Finding a crystal with a chosen volume per atom among crystals that contain hafnium

We have 11 crystals that contain hafnium. We want one with a volume per atom of 20.488 Å³, give or take 0.400 Å³. Each candidate is calculated in turn with PBE in VASP. Each candidate's mean atomic mass is known in advance, as follows:

| candidate | mean atomic mass (u) |
|---|---|
| HfTi2V2Si3 (Pmmm) | 58 |
| HfV2WSi4 (Pm) | 72 |
| Zr2HfTiO8 (P1) | 45 |
| ZrHfSiGeS8 (I-4) | 52 |
| Hf2Ag (I4/mmm) | 155 |
| Zr2Hf2CN3 (Cmmm) | 74 |
| Li2HfWO6 (R3) | 47 |
| Sr2HfGeO6 (Fm-3m) | 52 |
| ZrHfNiGe4 (Cmcm) | 88 |
| HfVNiSi2 (I-4m2) | 69 |
| ZrHfW2S8 (C2/m) | 74 |

Among crystals that contain hafnium, a higher mean atomic mass mostly goes with a larger volume per atom. Earlier results show this. It guides which candidate to try next.

The search begins with Zr2Hf2CN3, which gives 12.133 Å³. We are below the target. We pick a crystal with a higher mean atomic mass. That is Hf2Ag, with 155 u, and it gives 20.731 Å³. This crystal is the one sought. The search took two runs.